Finding the pressure at which B2SbAs (R3m) has the desired minimum direct gap

The aim is to find the pressure at which the minimum direct gap of B2SbAs (R3m) comes to 1.513 eV, within 0.020 eV. Calculations with PBE in PySCF 2.15.1 are used for this. The crystal structures had been relaxed beforehand with a different method, PBEsol. The runs are restricted to the settings 0, 2, 4 and 8 GPa. Intermediate values cannot be computed.

A first run is made at 0 GPa. It gives 1.463 eV.

The first value, obtained at the extreme setting, falls short of the target. Only one side is left open, and the next run, with 2 GPa, gives 1.551 eV.

No setting meets the tolerance. The target of 1.513 eV lies between the results for 0 GPa and 2 GPa, which are neighbouring settings, but neither result is close enough. The closer of the two is 2 GPa, with 1.551 eV. A straight line between the two results reaches the target at about 1.1 GPa.